We look for the share of N replaced by P at which BN (P6_3/mmc) has a lattice parameter c of 7.8884 Å, within 0.0700 Å. The runs use r2SCAN+rVV10 in the unnamed code. We can only run the calculations at 0, 66.7, 83.3 and 100 %.

At 83.3 %, the first run gives 7.7386 Å. This is too low. One run does not show which way to go, so we try 66.7 %. It gives 7.0825 Å. Going this way does not help. At 100 %, on the other side, the result is 7.9346 Å. The value is close enough. The search ends after three runs. For exactly 7.8884 Å, interpolation gives about 96.1 %.